# Finding the share of S replaced by Te that gives InBiS3 (R3m) a chosen mean nearest-neighbour distance

The question here is at which share of S replaced by Te the mean nearest-neighbour distance of InBiS3 (R3m) reaches 2.714 Å, within 0.010 Å. I answered it with SCAN+rVV10 calculations in VASP 6.6.1. The set of possible settings is 0, 33.3, 50, 83.3 and 100 %, and no others can be run.

I started at 50 %. This gives 2.748 Å. This is too high. One result is not enough to tell which way to change the setting. I therefore tried 33.3 %, which gives 2.711 Å. This result is within the tolerance of the target. The search ends here.